Sought here is the thickness of a film with (110) faces that gives CdTe (zinc blende) an electron affinity of 3.449 eV within 0.010 eV. The values come from revPBE+D3 in GPAW. All crystal structures had been relaxed with LDA before these calculations. Sampling is restricted to 6.8, 9.1, 11.3 and 13.6 Å, with nothing in between.

At 13.6 Å, the first run gives 3.639 eV. With the first run at a limit of the range and its value too high, the remaining choices all lie on one side. The run at 9.1 Å yields 3.451 eV. The target of 3.449 eV is met within the tolerance, and the search is complete after two runs.